Calculations with LCBOP in LAMMPS determine which biaxial strain in its plane brings the mean nearest-neighbour distance of C (single layer) to 1.397 Å, within 0.002 Å. The settings at which a run can be performed are -1.6, -0.8, 0, +0.8 and +1.6 %, and no intermediate values are available.

A first calculation at +0.8 % gives 1.431 Å.
With the result too high, the search turns to the side indicated by physics: stretching a crystal usually moves its atoms apart. Accordingly, 0 % is run next and returns 1.420 Å.
Fitting a straight line to the last two results puts the target near −1.67 %. The run is made at −1.6 %, the nearest available setting, and gives 1.397 Å.
The result matches 1.397 Å within the tolerance. The search ends here.